A target band gap among crystals that contain mercury

Among 9 crystals that contain mercury, we look for one with a band gap of 1.4 eV within 0.1 eV. PBE0 calculations in VASP handle one candidate after the other. We take the crystal structures from relaxations carried out with PBEsol. The mean atomic mass is available in advance for every candidate and appears in the table below.

```
candidate       structure  mean atomic mass (u)
ZnHgSeS              P3m1                  94.3
ZnHgSiSe2S2           P-4                  73.7
Mn3Hg2O8             C2/m                  53.4
ZnCdHgS3             P3m1                  79.1
Zn2HgTeSe2           P3m1                 102.8
Zn2Cd2Hg2Se3S3         Pm                  90.8
NaLiHgTe2           P-4m2                  97.1
KNaHgTe2            P-4m2                 103.6
Cd2HgTeS2            P3m1                 102.9
```

In earlier results, crystals that contain mercury whose mean atomic mass is higher mostly show a band gap that is smaller. The choice of candidates relies on this. We start with Mn3Hg2O8, whose band gap comes out as 3.4 eV. Since the value is too high, we move to a higher mean atomic mass and calculate ZnHgSeS (94.3 u), which yields 1.4 eV. After two runs, ZnHgSeS reaches 1.4 eV, within the tolerance.